A target band gap among crystals that contain strontium

We search 12 crystals that contain strontium for a band gap of 3.12 eV within 0.10 eV, calculating each candidate separately with PBE in SIESTA.

From earlier calculations, the formation energy of every candidate is known:

```
candidate    structure  formation energy (eV/atom)
SrLi2Ga           R-3m                      -0.238
SrZr2SnO6       P4/mmm                      -2.889
Sr2ZrHfO6         Pmna                      -3.448
SrZrGa2Pb2        Amm2                      -0.264
SrMgS2            R-3m                      -1.859
Sr2SO             R-3m                      -2.493
Sr4Zr3HfO12       P4/m                      -3.497
Sr2MgBiO6        Fm-3m                      -1.963
Sr2Hf3PbO9      P4/mmm                      -3.163
Sr2PH             P3m1                      -0.926
Sr2RuSnO6       P4/mbm                      -2.041
SrCaTiNbO6        Pmmm                      -3.087
```

The search draws on a trend from earlier results: crystals that contain strontium with a higher formation energy mostly have a smaller band gap.

Sr2SO comes first and gives a band gap of 2.47 eV. The result falls short of the target. We pick SrCaTiNbO6, with a lower formation energy of -3.087 eV/atom, and obtain 0.00 eV. With SrCaTiNbO6, the value moves away from the target, which shows that the formation energy is not the only factor at work. Since the value is too low, we move to a lower formation energy and calculate Sr4Zr3HfO12 (-3.497 eV/atom), which yields 3.66 eV. A linear estimate through the last two results gives a formation energy of about -3.437 eV/atom for the target. Sr2ZrHfO6, at -3.448 eV/atom, comes closest among those left and yields 3.56 eV. To bring the value down, the next candidate is Sr2Hf3PbO9, with a higher formation energy of -3.163 eV/atom. It gives 3.05 eV. This crystal meets the target, and the search ends.